# Which of the crystals that contain gallium has the target band gap?

This search covers 10 crystals that contain gallium. The goal is a band gap of 3.247 eV within 0.200 eV, and we calculate candidates one at a time using B3LYP in VASP 6.6.1. The geometries come from an earlier relaxation with r2SCAN.

For every candidate, the mean atomic mass is known in advance. Here they are:

| candidate | mean atomic mass (u) |
|---|---|
| ScAl2Ga3N6 (P-4m2) | 32.68 |
| ScAl2GaO6 (R3) | 26.46 |
| SrGaBO4 (Pnma) | 33.16 |
| Ga6Sb5As (Cm) | 91.84 |
| AlGaIn2O6 (Cm) | 42.23 |
| ScGaO3 (R3m) | 32.54 |
| AlGaIn2N4 (I-4) | 47.80 |
| Ga2SbAs (P-4m2) | 84.03 |
| KGaF4 (I-4m2) | 30.80 |
| Y6AlGaC2 (R-3m) | 65.42 |

For crystals that contain gallium, earlier calculations suggest that the mean atomic mass and the band gap tend to move in opposite directions: a higher mean atomic mass mostly means a smaller band gap. That guides which candidate to try.

1. First up is AlGaIn2N4, with a band gap of 2.532 eV.
2. Below the target. AlGaIn2O6 has a lower mean atomic mass, 42.23 u, and gives 3.360 eV.

So this is the one, and no further candidates need checking.